The search seeks, among 11 crystals that contain tin, one with a volume per atom of 25.330 Å³ to within 0.500 Å³, calculating each candidate in turn with PBEsol in GPAW 26.7.0.

The table lists the known mean atomic mass of every candidate.

```
candidate	mean atomic mass (u)
Cs2SnPbI6 (P4/mmm)	135.3
Mg2GeSnO6 (C2/m)	33.6
CdSnTeSe (P3m1)	109.4
WSnTe2Se2 (P-1)	119.3
CdSnP2 (R3m)	73.3
Li2CdSn (P-6m2)	61.2
TiSnO4 (Cc)	38.4
SnPbSe2 (P4/mmm)	121.0
Si3GeSn (Cm)	55.1
Na2ZnSnSe3S (Cm)	62.4
Si5Sn (I-4m2)	43.2
```

The choice is guided by earlier results for crystals that contain tin, in which the volume per atom is mostly larger where the mean atomic mass is higher.

For Si5Sn, the first candidate, the volume per atom comes out as 22.167 Å³. To raise the result, Li2CdSn, with a higher mean atomic mass of 61.2 u, is calculated next: 20.476 Å³. The value for Li2CdSn runs against the expected trend, and mean atomic mass alone does not determine the outcome. To raise the result, CdSnP2, with a higher mean atomic mass of 73.3 u, is calculated next: 25.196 Å³. This crystal meets the criterion, and the search concludes after three runs.